# A survey of crystals of space group Pmm2 for a chosen density

To find which of 12 crystals of space group Pmm2 reaches a density of 8.7 g/cm³ within 0.2 g/cm³, the candidates are calculated one after another with the chgnet package at the CHGNet 0.3.0 level.

Listed below is the known mean atomic mass of each candidate crystal.

\begin{tabular}{lr}
\hline
candidate & mean atomic mass (u) \\
\hline
AlGa3P4 & 45.0 \\
Lu4PdGe8 & 106.7 \\
Zr11VO24 & 40.0 \\
AlInAsP & 61.9 \\
Ti11VO24 & 26.7 \\
InAg6Sn & 110.1 \\
Hf11VO24 & 66.6 \\
FeCoNiCu & 59.3 \\
MgCdSeS & 61.9 \\
BaSn2PbO6 & 67.8 \\
HfNb3O8 & 48.8 \\
MnFe2Pd4Pt5 & 130.6 \\
\hline
\end{tabular}

Earlier results for crystals of space group Pmm2 show that those with a higher mean atomic mass mostly have a higher density, and this trend guided the choice of candidates.

The first candidate is MgCdSeS, whose density comes out as 3.9 g/cm³.

Because the last value is too low, Lu4PdGe8 is chosen next for its higher mean atomic mass of 106.7 u, yielding 8.8 g/cm³.

This crystal is therefore the one that was sought, and the search ended there.